# Setting the density of NbWTe2Se2 (P3m1) by varying the biaxial strain in the (0001) plane

For NbWTe2Se2 (P3m1), the biaxial strain in the (0001) plane giving a density of 8.11 g/cm³ (within 0.01 g/cm³) is determined by a series of rev-vdW-DF2 runs in VASP. Calculations are available for -0.5, 0, +0.5 and +1 % only.

The first calculation, at 0 %, results in 8.05 g/cm³.

So far the value is too low. -0.5 % is tried next, since stretching a crystal usually lowers its density. It gives 8.12 g/cm³. With this, the tolerance is satisfied. In total, two runs were made.